Elastic constant C44 of crystals that contain boron: search for a set value

Task: among 14 crystals that contain boron, find one with an elastic constant C44 of 70.66 GPa (tolerance 9.00 GPa). Method: r2SCAN, in VASP, one candidate per run. Earlier calculations give the following values of formation energy for the candidates.

```
candidate           formation energy (eV/atom)
ThLaRu6B4 (P6/mmm)                     −0.5016
BP (wurtzite)                          −0.4804
GaBP2 (R3m)                            −0.2295
B2SbAs (R3m)                            0.1827
InBSbN (P3m1)                           0.0709
GaBP2 (P-4m2)                          −0.2719
YB6 (Pm-3m)                            −0.4669
GaB2As3 (P3m1)                         −0.0166
CaB6 (Pm-3m)                           −0.4762
ZrB2 (P6/mmm)                          −1.0666
BN (wurtzite)                          −1.3398
In2BAsP2 (I-4m2)                       −0.0112
YB2C2 (P4/mbm)                         −0.5903
BAs (zinc blende)                      −0.1069
```

Among crystals that contain boron, a higher formation energy has mostly gone with a lower elastic constant C44 in earlier results. The choice of candidate follows this trend.

For In2BAsP2, the first candidate, the elastic constant C44 is 43.14 GPa.

Too low, so a crystal with a lower formation energy is next: GaBP2 (R3m), with formation energy −0.2295 eV/atom. It gives 78.46 GPa.

This meets the target of 70.66 GPa, so the search ends with this crystal.